**Adjustment of the biaxial strain in the (0001) plane for a chosen Fermi velocity of NiPd (P-3m1)**

To find the biaxial strain in the (0001) plane that gives NiPd (P-3m1) a Fermi velocity of 2.41 ×10⁵ m/s within 0.02 ×10⁵ m/s, I ran a series of r2SCAN calculations with Quantum ESPRESSO. The geometry of each crystal comes from a prior relaxation with PBEsol. I could run the calculations only at the following settings: -3, -2, -1 and 0 %.

The first run, at 0 %, gave 2.32 ×10⁵ m/s. At the extreme setting used first, the result came out too low. This left settings on one side only, and the following run, at -2 %, gave 2.54 ×10⁵ m/s. According to a linear estimate, the target lies at about -0.8 %. The run at -1 %, as close to this as the settings allow, gave 2.42 ×10⁵ m/s. The result meets the target of 2.41 ×10⁵ m/s within the tolerance, which ended the search after three runs.